The task here is to find the biaxial strain in the (001) plane at which the band gap of SnO2 (rutile) comes to 1.25 eV, within 0.01 eV. We answer it by calculation with SCAN in GPAW 26.7.0. All crystal structures were first relaxed with a different method, namely PBE, and then used in these calculations. Only a discrete set of settings can be examined here, namely -1, 0, +1 and +2 %.

A first calculation at +1 % yields 1.17 eV. This is too low, and a single run does not tell us in which direction to move, so a second run is made at -1 %. It gives 1.34 eV. The last two runs, joined by a straight line, point to roughly +0.1 %. At 0 %, the nearest available setting, the result is 1.25 eV. With this result inside the tolerance, the search is complete. It took three runs.